## Finding the pressure that gives FeSbO2F2 (C2/c) the wanted lattice parameter b

At which pressure does the lattice parameter b of FeSbO2F2 (C2/c) reach 4.84 Å, within 0.01 Å? I ran r2SCAN calculations in VASP 6.6.1 to find out. For this check, the available settings are 0, 2, 4, 6 and 8 GPa, so the answer has to come from one of those.

The first calculation, at 0 GPa, gives 4.98 Å. Pressure usually shortens the lattice parameters. Given that the value is too high, 4 GPa is the sensible next setting, and it gives 4.88 Å.

A linear estimate gives about 5.6 GPa. The closest available setting is 6 GPa, with 4.84 Å. That meets the target of 4.84 Å within the tolerance. The search is finished.